Take ZrRuPb2O6 (Fm-3m). We change its pressure until the volume per atom is 12.559 Å³, within 0.030 Å³. The calculations are PBEsol, done in Quantum ESPRESSO. There are runs at 0, 2, 4 and 8 GPa. Those are the only settings we can use.

At 0 GPa, the first run gives 13.044 Å³. The value came out too high. What we know is that pressure lowers the volume per atom. So 2 GPa is the sensible next step. It gives 12.910 Å³. A linear estimate from the last two points puts the target near 7.2 GPa. We run at 8 GPa, the closest available setting. That gives 12.544 Å³. This meets the target 12.559 Å³ within the tolerance. No more runs are needed.